Which pressure gives CaCO3 (R-3c) the lattice parameter a we want?

The task is to find the pressure at which CaCO3 (R-3c) has a lattice parameter a of 5.03 Å, within 0.01 Å. I use r2SCAN in VASP 6.6.1 for the calculations. I can only run the calculations at 0, 5, 10 and 20 GPa, so the answer must be picked from these settings.

The first calculation is at 5 GPa. It gives 4.98 Å.

With the value too low, I look at what we know: pressure usually shortens the lattice parameters. This points me to 0 GPa, and that run gives 5.02 Å.

That is within the tolerance, which ends the search.